# Finding a crystal with a given effective electron mass among crystals of three elements

Goal: one of 9 crystals of three elements with an effective electron mass of 1.104 mₑ, within 0.030 mₑ. Candidates are calculated singly with r2SCAN+D3(BJ) in VASP 6.6.1. The crystal structures used here had been relaxed beforehand with PBE+D3(BJ). The table gives the band gap of each candidate, taken from earlier calculations.

| candidate | structure | band gap (eV) |
|---|---|---|
| CdSn3O4 | P4mm | 0.412 |
| Zn2AsI | R3m | 0.792 |
| Mg3ZnO4 | P4mm | 0.476 |
| As5P3O12 | P1 | 3.337 |
| GeSnS4 | P2/m | 1.089 |
| SbSBr | Pnma | 1.908 |
| La2SeS2 | P-3m1 | 1.980 |
| ZnSnO2 | P4/nmm | 1.502 |
| Bi3As5O12 | P1 | 3.006 |

Among crystals of three elements, a larger band gap has mostly gone with a larger effective electron mass in earlier results, and this guides my choice.

I start with GeSnS4, which gives 0.504 mₑ.

Below the target. A crystal with a larger band gap comes next, As5P3O12 with 3.337 eV, giving 1.121 mₑ.

That matches the target of 1.104 mₑ within the tolerance, and I stop after two runs.